# GaN (wurtzite): finding the strain along [1-100] under uniaxial stress that gives a chosen transverse strain

The question is which strain along [1-100] under uniaxial stress gives GaN (wurtzite) a transverse strain of -0.53 %, to within 0.06 %. I answered it with r2SCAN calculations in VASP 6.6.1. Runs are only available at -2.4, -1.2, +1.2 and +2.4 %.

A first run at -2.4 % gives 0.60 %. The value is too high, and since a crystal that is stretched in one direction usually shrinks across it, the next run uses -1.2 %. It gives 0.30 %. A linear estimate from the last two runs points to about +2.1 %, so I ran the nearest setting, +2.4 %: -0.57 %. -0.57 % at +2.4 % is close enough to -0.53 %. That took three runs.

The runs described above, in order:

| strain (%) | transverse strain (%) |
|---|---|
| -2.4 | 0.60 |
| -1.2 | 0.30 |
| 2.4 | -0.57 |